The task is to set the biaxial strain in its plane so that the mean nearest-neighbour distance of BN (single layer) is 1.479 Å, give or take 0.002 Å. We use PET-OMat-S calculations in UPET 0.3.1. The runs are limited to -1, 0, +1 and +2 %.

The first run is at 0 %. It gives 1.451 Å. It is known that stretching a crystal usually moves its atoms apart. The current value is too low, so the next setting was +1 %. This run gave 1.466 Å. The last two runs give a linear estimate of about +1.9 %. The nearest available setting is +2 %. It gives 1.480 Å. That is close enough to the target of 1.479 Å. The search stops here.